### Determination of the biaxial strain in the (100) plane at which InSb (Cmcm) attains a specified mean nearest-neighbour distance

The aim is a mean nearest-neighbour distance of 2.9947 Å (tolerance 0.0005 Å) for InSb (Cmcm), to be reached by adjusting the biaxial strain in the (100) plane. All runs are carried out with UPET 0.3.1 at the PET-OMat-S level. Only the settings -1, 0, +1 and +2 % can be used for runs.

Starting at 0 %, the calculation yields 3.0002 Å.

So far the value is too high. It is known that stretching a crystal usually moves its atoms apart, and the search is therefore moved to -1 %, where 2.9950 Å results.

With 2.9950 Å at -1 %, the result lies within the tolerance, and the search ends after two runs.